I searched for the biaxial strain in its plane at which the calculated mean nearest-neighbour distance of NbMoO4 (single layer) equals 2.039 Å within 0.002 Å. All runs used PBEsol in GPAW. I could run the calculations only at the following settings: 0, +1.2, +2.4 and +3.6 %.

The starting point was 0 %, where the value came out as 2.026 Å. It is known that stretching a crystal usually moves its atoms apart. Because the current value was too low, this pointed to +2.4 % as the next setting, and the run there gave 2.050 Å. From a straight line through the previous two runs, I estimated about +1.3 %. The nearest setting available was +1.2 %, where the value came out as 2.038 Å. Since this value lies within the tolerance, no further runs were needed, and the search took three runs in total.

The table below collects each of these runs in chronological order.

| strain (%) | mean nearest-neighbour distance (Å) |
|---|---|
| 0 | 2.026 |
| 2.4 | 2.050 |
| 1.2 | 2.038 |